Finding the biaxial strain in the (010) plane that gives Ga3InO6 (Cm) the wanted mean nearest-neighbour distance

Our question is this: which biaxial strain in the (010) plane brings the mean nearest-neighbour distance of Ga3InO6 (Cm) to 1.8945 Å, to within 0.0009 Å? To find out, we run calculations with PBEsol in VASP. We can only run the calculations at the following settings: -1, 0, +1 and +2 %. Values in between are not available.

The calculation at -1 % comes first and gives 1.8820 Å. The current result is too low. We can use what we know, namely that stretching a crystal usually moves its atoms apart, to pick 0 % as the next setting. It gives 1.8885 Å. Following a straight line through the last two runs, the target should be at about +0.9 %. So we try +1 %, the nearest available setting, and get 1.8947 Å. This falls within the tolerance, so the search is finished.